### Which of the crystals of space group Cm has the minimum direct gap I was after

To find which of 9 crystals of space group Cm reaches a minimum direct gap of 2.6 eV (within 0.1 eV), I ran HSE06 in VASP 6.6.1 on one candidate after another. Earlier calculations give the volume per atom of each candidate, listed in the table below.

| candidate | volume per atom (Å³) |
|---|---|
| Ag2HgSiTeSe3 | 27.33 |
| InBiO3 | 16.41 |
| Au2HgSiTe3S | 28.75 |
| AlBiO3 | 11.94 |
| Al4GaAsP4 | 20.90 |
| Ga2B3N5 | 7.77 |
| Li2HgSiTe3S | 27.78 |
| Cu2HgSiTe3S | 25.89 |
| Ag2HgSiTe3S | 29.81 |

In earlier results for crystals of space group Cm, the ones with a larger volume per atom mostly had a smaller minimum direct gap, which is what I used here.

For Ga2B3N5, my first candidate, the minimum direct gap is 5.1 eV.

This is too high, so a crystal with a larger volume per atom is next: InBiO3, with 16.41 Å³. It gives 4.6 eV.

Since the value is too high, the next choice is Cu2HgSiTe3S, whose volume per atom is larger at 25.89 Å³. The result is 1.0 eV.

Linearly, the last two results point to a volume per atom of about 21.68 Å³. The nearest remaining crystal is Al4GaAsP4 with 20.90 Å³. It comes out at 2.6 eV.

That matches 2.6 eV, so this is the crystal I was after, found in four runs.